## Finding a wanted formation energy among crystals of space group Pmm2

Which of 15 crystals of space group Pmm2 has a formation energy of -0.8799 eV/atom, within 0.1000 eV/atom? I calculate the formation energy with MACE-MPA-0 in MACE, one candidate at a time.

From earlier calculations I already know the mean nearest-neighbour distance of each candidate:

| candidate | mean nearest-neighbour distance (Å) |
|---|---|
| Ga2In2AsP3 | 2.4679 |
| Ba2NbBiO6 | 2.1565 |
| SrCaHf2O6 | 2.1330 |
| FeCo | 2.4562 |
| Ba3HfTi2O9 | 2.1338 |
| FeCoNi6 | 2.4845 |
| Al2Ga2PN3 | 1.9924 |
| Zr4Hf3Sn | 3.1187 |
| Ni2CuSn | 2.6108 |
| ScCuSO | 2.1171 |
| TaInSeS | 2.6395 |
| ZrHfTi2Se8 | 2.6790 |
| Li2Ag2BrCl3 | 2.6671 |
| HfSi2Ge2Sn3O16 | 1.8764 |
| NaAgGeO3 | 1.9281 |

Within crystals of space group Pmm2, the earlier data show that a larger mean nearest-neighbour distance usually means a higher formation energy. This guides which crystal I look at next. The first candidate is Li2Ag2BrCl3. Its formation energy comes out as -1.1518 eV/atom. Too low, so the next candidate should have a larger mean nearest-neighbour distance. I pick ZrHfTi2Se8, with 2.6790 Å, which gives -0.8692 eV/atom. The result for ZrHfTi2Se8, -0.8692 eV/atom, lies within the tolerance, so I stop here.